Dependence of the maximum zone-centre phonon frequency without LO shift of CuPN2 (I-42d) on biaxial strain in the (110) plane

The question addressed here is at which biaxial strain in the (110) plane the maximum zone-centre phonon frequency without LO shift of CuPN2 (I-42d) comes to 1051.2 cm⁻¹ within 2.0 cm⁻¹. Calculations with r2SCAN in the unnamed code provide the answer. Calculations are available only at the settings -2.4, -1.6, -0.8 and 0 %.

At 0 %, the initial run gives 1016.4 cm⁻¹. The value from the first run, made at the end of the available range, is too low. The search accordingly moves to the settings that remain on one side, beginning with -1.6 %, which gives 1039.4 cm⁻¹.

By a linear estimate through the last two points, the target lies at about -2.42 %. The next run therefore uses -2.4 % and gives 1051.0 cm⁻¹. This value lies within the tolerance of the target, so the search stops here.